# Choosing from crystals of space group I4/mmm that contain oxygen by minimum direct gap

The target is a minimum direct gap of 6.2 eV, within 0.1 eV, among 9 crystals of space group I4/mmm that contain oxygen. Each candidate's minimum direct gap is calculated in turn with LDA in SIESTA. The geometries come from a prior relaxation with r2SCAN.

For every candidate, the mean atomic mass is known in advance:

| candidate | mean atomic mass (u) |
|---|---|
| SiO2 | 20 |
| GeO2 | 35 |
| BaTa2Bi2O9 | 76 |
| SnO2 | 50 |
| Nb2O5 | 38 |
| CaTa2Bi2O9 | 69 |
| Mg6ZnO7 | 23 |
| HfTi3O8 | 38 |
| Ba2Sr2P2O | 75 |

The choice of candidates rests on earlier results for crystals of space group I4/mmm that contain oxygen: those with a higher mean atomic mass mostly have a smaller minimum direct gap.

1. First candidate: HfTi3O8, giving 1.2 eV.
2. That is too low, so the next candidate has a lower mean atomic mass: Mg6ZnO7, at 23 u. It gives 3.8 eV.
3. Since the value is too low, the next choice is SiO2, whose mean atomic mass is lower at 20 u. The result is 6.2 eV.

So this crystal is the one that was wanted, and no further candidates need to be checked.